Finding the biaxial strain in the (0001) plane that gives Ag3Sb (P-6m2) a target volume per atom

This workflow searches for the biaxial strain in the (0001) plane that brings the volume per atom of Ag3Sb (P-6m2) to 18.743 Å³ (tolerance 0.040 Å³). Each run is an AM05 calculation in VASP 6.6.1. The permitted settings are fixed at -2, -1, 0, +1 and +2 %, and no other values can be requested.

A first calculation at 0 % returns 19.196 Å³.

At this point the result is too high. It is known that stretching a crystal usually gives it more volume, so the search moves to -1 %, obtaining 18.980 Å³.

A straight line through the last two runs reaches the target at about -2.1 %. The nearest available setting is -2 %, which gives 18.757 Å³.

That is within the tolerance of the target value, and no further runs are needed.